The task: find the strain along [001] under uniaxial stress at which Ba2TiSnO6 (P4/mmm) has a band gap of 1.32 eV, to within 0.01 eV. We compute with AM05 in SIESTA. The structures come from a prior relaxation with PBE. The set of possible settings consists of 0, +0.75, +1.5 and +2.25 % and nothing in between.

The search begins at +1.5 %, which gives 1.38 eV.

This exceeds the target, and one point cannot tell the direction. A second run at +2.25 % gives 1.32 eV. We accept this result, since it falls within the tolerance around the target 1.32 eV. The search ends after two runs.